The band gap of BaTiO3 (cubic perovskite) should come to 2.33 eV, within 0.01 eV. I search over the share of Ba replaced by Ca, with r2SCAN in the unnamed plane-wave code. I can only run the calculation at 0, 25, 50, 75 and 100 %.

At 0 % the result is 2.17 eV. I started at one end of the available settings and the value was too low. Every remaining setting lies on one side. With 25 % the value is 2.20 eV. Still short of the target. I move further, to 50 %: 2.23 eV. The last step went the right way, only not far enough. At 75 % the result is 2.28 eV. Right direction, but not far enough. I go on to 100 %. It gives 2.33 eV. That is within the tolerance, so I stop here.